Let me now determine at which share of Si replaced by C the volume per atom of Si (Ia-3) equals 17.387 Å³ to within 0.600 Å³. I calculate it with LDA, running CP2K 2026.2. My calculations are limited to the following settings: 0, 12.5, 50, 75 and 100 %.

Starting at 12.5 %, I find 15.270 Å³. So far the result is too low, but one point alone does not show the direction. At 0 % I obtain 17.657 Å³. That meets the target 17.387 Å³ within the tolerance, and I stop.